Which of 10 crystals that contain boron has a density of 5.201 g/cm³, within 0.100 g/cm³? We calculated the density with PET-OMat-S+D3(BJ) in UPET, one candidate at a time. The candidates and their previously known mean atomic mass are as follows.

| candidate | structure | mean atomic mass (u) |
|---|---|---|
| Ga2BAs3 | P3m1 | 62.50 |
| Al2InBAs4 | Pm | 59.91 |
| B5P3N2 | Imm2 | 17.50 |
| ScB6N7 | Fmm2 | 14.85 |
| ScB5N6 | P-62m | 15.25 |
| B2AsN | Amm2 | 27.64 |
| Al3BN4 | Pm | 18.47 |
| FeB2 | Pnma | 25.82 |
| Al2B3PN4 | Imm2 | 17.34 |
| AlBN2 | Cm | 16.45 |

Earlier results establish a tendency within crystals that contain boron: those with a higher mean atomic mass mostly have a higher density. The candidates were chosen with this in mind. We began with ScB5N6, for which the density is 2.711 g/cm³. Since the result is too low, Al2InBAs4, whose mean atomic mass is higher at 59.91 u, was calculated next, giving 4.637 g/cm³. The value lies below the target. The next candidate, Ga2BAs3, has a higher mean atomic mass of 62.50 u and gives 5.256 g/cm³. With the tolerance met, this crystal is identified as the one sought.